**Finding the right pressure for a target density of CdHgS2 (P3m1)**

Using PBEsol in VASP, we search for the pressure that gives CdHgS2 (P3m1) a density of 6.59 g/cm³, within a tolerance of 0.03 g/cm³. Only the settings 0, 2, 4 and 6 GPa can actually be computed here.

At 0 GPa, the first result is 6.22 g/cm³. The current value is too low. From physics, pressure raises the density, so the search moves on to 4 GPa. The result is 6.59 g/cm³. That is within the tolerance, so the search ends here after two runs.